The question is at which pressure the change in volume per atom of InAlSb2 (R3m) reaches -3.10 %, within 0.20 %. I answered it with PBE calculations in VASP 6.6.1. We can only run at 0.5, 1, 1.5 and 2 GPa, which means the closest match among those is the best we can report.

I started at 0.5 GPa and got -1.14 %.
Since the first run used an extreme setting and its value was too high, the search can only move one way from there. The next run, with 1 GPa, gave -2.21 %.
Drawing a straight line through the last two results puts the target at roughly 1.42 GPa. The closest available setting, 1.5 GPa, gives -3.21 %.
That sits within the tolerance of the target, so no further runs are needed. Total: three runs.